Calculations with PBE in GPAW were used to establish the biaxial strain in the (100) plane at which SiGe (C2/m) attained a strain normal to the plane of -0.3 %, with a tolerance of 0.1 %. The grid of settings comprised -1.5, -0.75, +0.75 and +1.5 % only.

Starting at -0.75 %, we obtained 0.4 %. The run so far had given a value that was too high. The next setting, +1.5 %, was taken on the side indicated because a crystal that is stretched in a plane usually gets thinner across it. It yielded -0.6 %. From the last two points, a linear estimate put the target at roughly +0.83 %. The closest setting, +0.75 %, was used next and gave -0.3 %. This agreed with the target of -0.3 % within the tolerance, and no more runs were needed after three runs.